Which of 11 crystals of four elements has a Debye temperature of 210 K, within 20 K? We calculate the Debye temperature one candidate at a time with r2SCAN in the unnamed code.

Earlier calculations provide the mean nearest-neighbour distance of each candidate, listed below.

```json
[
  {"candidate": "In3AsPN", "structure": "P3m1", "mean nearest-neighbour distance (Å)": 2.384},
  {"candidate": "K2GeSnSb2", "structure": "P3m1", "mean nearest-neighbour distance (Å)": 3.063},
  {"candidate": "Sc2Zn4FeGe2", "structure": "I4/mmm", "mean nearest-neighbour distance (Å)": 2.599},
  {"candidate": "Ta3Mo3C4N2", "structure": "P2", "mean nearest-neighbour distance (Å)": 2.201},
  {"candidate": "Sr2FeBiO6", "structure": "Fm-3m", "mean nearest-neighbour distance (Å)": 2.168},
  {"candidate": "Ba2GaSbO6", "structure": "P4/mmm", "mean nearest-neighbour distance (Å)": 2.140},
  {"candidate": "TiTaAlW", "structure": "F-43m", "mean nearest-neighbour distance (Å)": 2.763},
  {"candidate": "Mg2SiSnO6", "structure": "R3", "mean nearest-neighbour distance (Å)": 1.877},
  {"candidate": "PdPt3Te3Se5", "structure": "R3", "mean nearest-neighbour distance (Å)": 2.611},
  {"candidate": "TiAlIrW", "structure": "F-43m", "mean nearest-neighbour distance (Å)": 2.675},
  {"candidate": "ZnCdHgTe3", "structure": "P3m1", "mean nearest-neighbour distance (Å)": 2.743}
]
```

The choice follows a trend from earlier results for crystals of four elements: where the mean nearest-neighbour distance is larger, the Debye temperature is mostly lower.

The search begins with TiTaAlW. Its Debye temperature is 311 K.

The last value lies above the target, so the next candidate needs a larger mean nearest-neighbour distance. We choose K2GeSnSb2 (3.063 Å), which gives 201 K.

This crystal is the one the search looks for, so it ends here.